## Tuning the transverse speed of sound of KBr (rock salt) by share of K replaced by Rb

To pin down the share of K replaced by Rb at which KBr (rock salt) had a transverse speed of sound of 1.515 km/s, within 0.010 km/s, a series of PBEsol runs was made in VASP 6.6.1. Only a fixed set of settings was available for the simulations: 0, 25, 50, 75 and 100 %.

At 25 %, the starting point, the result was 1.617 km/s. Too high, and with only one point the direction was unknown. A second run at 50 % gave 1.544 km/s.

Since the last step had not gone far enough, a run at 100 % followed. It gave 1.424 km/s. With the target somewhere between 50 % and 100 %, a run at 75 % followed. The result was 1.480 km/s. Neither of the two neighbouring settings, 50 % and 75 %, gave a result within the tolerance, even though 1.515 km/s lay between their values. The best of them was 50 %, with 1.544 km/s. A straight line between the two results met the target at roughly 61 %.